This search aims to find the biaxial strain in the (0001) plane at which SiC2 (P3m1) attains a band gap of 0.81 eV, to within 0.03 eV, using PBE calculations in SIESTA 5.4.2. Runs were possible at -3.6, -2.4, -1.2 and 0 % and at no other settings, which limits the question to these points.

The search opens with a run at −1.2 %, which gives 1.19 eV. Since the value is too high and one point gives no direction, we try 0 % next, which yields 1.32 eV. The direction was wrong, so the next run is placed on the other side, at −3.6 %, and gives 0.82 eV. This lies within the tolerance, so the search ends here.